Using r2SCAN in VASP, we look for the biaxial strain in the (0001) plane at which Si3C (P3m1) has an in-plane stress of 1.0 GPa, give or take 0.2 GPa. In this workflow the setting can take the values -1, -0.5, +0.5 and +1 % and nothing in between.

At -0.5 %, the first calculation gives -1.0 GPa. The current value is too low. Since more stretching needs more tensile stress, the next setting has to lie on the side that corrects this, which is +1 %. It gives 2.2 GPa. A linear estimate based on the last two runs points to about +0.44 %. At +0.5 %, the closest setting available, we obtain 1.1 GPa. That is close enough: 1.1 GPa at +0.5 %. The search is finished after three runs.